The task: find the biaxial strain in the (001) plane at which TeO2 (P2_12_12_1) has an in-plane stress of -0.377 GPa, give or take 0.070 GPa. Each trial is a MACE-MPA-0 calculation run in MACE. The available settings are limited to -1.5, -0.75, +0.75 and +1.5 %.

As a starting point we take -1.5 %, which gives -0.746 GPa. With the result too low, we use a piece of physics: more stretching needs more tensile stress. That puts the next setting at +0.75 %, and the calculation gives 0.357 GPa. Drawing a straight line through the last two points, we expect the target near -0.75 %. We run the closest setting, -0.75 %, and get -0.371 GPa. That is close enough. The setting -0.75 % gives -0.371 GPa, and the target of -0.377 GPa is met after three runs.